This search looked for the share of Ca replaced by Cd that brought the effective electron mass of CaCO3 (Pnma) to 1.409 mₑ, with a tolerance of 0.040 mₑ, using PBE in VASP. Calculations could be carried out only at 0, 25, 50, 75 and 100 %.

At 25 %, the first run gave 1.121 mₑ. As the value fell short of the target and one run could not show the direction, a second run was made at 50 %. It returned 0.818 mₑ. From the last two runs, a linear estimate placed the target near 1 %. The nearest available setting, 0 %, gave 1.396 mₑ. This value was accepted as within the tolerance, which ended the search.